The goal here is to find, among 13 crystals that contain iron, one with a net spin moment per atom of 0.28 μB, within 0.05 μB. Candidates were calculated one after another with PBE in GPAW 26.7.0. Be aware that the structures were not relaxed with the same method. The relaxation was done earlier with rev-vdW-DF2.

For reference, here is the density of states near the Fermi level of every candidate, taken from previous calculations.

| candidate | DOS within 0.2 eV of the Fermi level (states/eV per atom) |
|---|---|
| FeCl2 (CdI2 type) | 0.854 |
| FeCl2 (R-3m) | 0.749 |
| FeCuTeO (P4/nmm) | 0.894 |
| TaFeTe4 (P2/m) | 0.507 |
| NbFeTe2Se2 (P2/m) | 0.667 |
| NbFeTe4 (P2/m) | 0.533 |
| NbFeSe2S2 (P2/m) | 0.461 |
| ZnFeSe2 (P-4m2) | 0.789 |
| TaFeSe4 (P-6m2) | 0.676 |
| FeCl2 (P-3m1) | 0.856 |
| FeCuSO (P4/nmm) | 1.021 |
| FeNiSe2 (P-4m2) | 0.823 |
| FeSbSe4 (P-6m2) | 0.575 |

Earlier results for crystals that contain iron show that those with a higher density of states near the Fermi level mostly have a larger net spin moment per atom. This guides the choice of the next candidate.

Starting with NbFeTe2Se2, the calculated net spin moment per atom is 0.17 μB. Below the target, so the search turns to a higher density of states near the Fermi level. For TaFeSe4, with a density of states near the Fermi level of 0.676 states/eV per atom, the result is 0.26 μB. That matches the target of 0.28 μB, and the search ends with this crystal.